### Search among films with (11-20) faces for a target surface energy

This search looked among 10 films with (11-20) faces for one with a surface energy of 0.547 J/m², within 0.070 J/m². Candidates were calculated one after another using PET-MAD-S 1.6 in UPET.

For each candidate, the mean nearest-neighbour distance from earlier calculations is given here.

| candidate | crystal structure | film | mean nearest-neighbour distance (Å) |
|---|---|---|---|
| Al2GaAs2P(11-20) | P3m1 | 7.9 Å | 2.383 |
| GeSn4C3(11-20) | R3m | 5.7 Å | 2.034 |
| Ti2Pt2SiGe(11-20) | R3m | 4.2 Å | 2.432 |
| AlIn3P4(11-20) | P3m1 | 6.1 Å | 2.450 |
| AlInSbAs(11-20) | R3m | 6.5 Å | 2.563 |
| ZnGeN2(11-20) | R3m | 9.6 Å | 1.843 |
| Pb5SeS4(11-20) | R-3m | 4.3 Å | 2.718 |
| Al4C3(11-20) | R-3m | 8.4 Å | 1.952 |
| Zr2SnC(11-20) | P6_3/mmc | 8.4 Å | 2.429 |
| K4PdPt(11-20) | R-3m | 5.4 Å | 3.131 |

Candidates were chosen using a trend seen in earlier results for films with (11-20) faces, where a larger mean nearest-neighbour distance mostly came with a lower surface energy.

The search started from GeSn4C3(11-20), which gave 0.687 J/m². The result was above the target, and the next candidate was chosen with a larger mean nearest-neighbour distance. This was Al2GaAs2P(11-20) (2.383 Å), which gave 0.837 J/m². For Al2GaAs2P(11-20), the value moved the wrong way despite the rule of thumb, which showed that the mean nearest-neighbour distance was not the only factor. The search was continued. Being too high, this pointed to a crystal with a larger mean nearest-neighbour distance. The choice was AlInSbAs(11-20), with 2.563 Å, and it gave 0.539 J/m². This crystal met the target of 0.547 J/m² and was therefore the one sought.